Selecting among crystals of space group I4/m by their elastic constant C33

Which of 10 crystals of space group I4/m has an elastic constant C33 of 126.10 GPa, within 20.00 GPa? The elastic constant C33 was calculated for one candidate at a time with MACE-MPA-0 in MACE.

The mean nearest-neighbour distance of each candidate is known from earlier calculations and is listed in the table below.

```
candidate  mean nearest-neighbour distance (Å)
Sr2TiMoS6                                 2.54
Mg4ZnSe5                                  2.73
Ca4ZnO5                                   2.31
Sr5TeSe4                                  3.13
Zr4HfO10                                  2.22
Fe4Ni                                     2.47
ZrW4N5                                    2.12
Au4TeSe5                                  2.75
YSc4N5                                    2.23
Na4RuO4                                   2.09
```

In earlier results for crystals of space group I4/m, crystals with a larger mean nearest-neighbour distance have mostly shown a lower elastic constant C33. This observation is used to choose among the candidates. For ZrW4N5, the first candidate, the calculated elastic constant C33 is 614.27 GPa. To lower the result, a candidate with a larger mean nearest-neighbour distance is needed. Sr5TeSe4, at 3.13 Å, gives 87.13 GPa. To raise the result, a candidate with a smaller mean nearest-neighbour distance is needed. Au4TeSe5, at 2.75 Å, gives 134.69 GPa. This is the crystal that was looked for, and the search concludes after three runs.